### AlAs (zinc blende): the biaxial strain in the (111) plane required for a given minimum direct gap

It was to be found at which biaxial strain in the (111) plane the minimum direct gap of AlAs (zinc blende) comes to 2.791 eV, within 0.030 eV. For this, calculations were run with G0W0@PBE in VASP. All structures used here had first been relaxed with PBE. Only -1, 0, +1 and +2 % are available as settings for these runs.

A value of 2.291 eV was obtained from the first run, at +2 %. Since the first run already used an extreme setting and its value came out too low, the search could only continue in one direction. The next run was made at 0 %, which gave 2.732 eV.

Going further in the same direction, a run at -1 % was made, giving 2.807 eV. The target of 2.791 eV is met within the tolerance, so no further runs were needed. Exactly 2.791 eV would be obtained at about -0.79 %, as estimated by interpolation between the runs.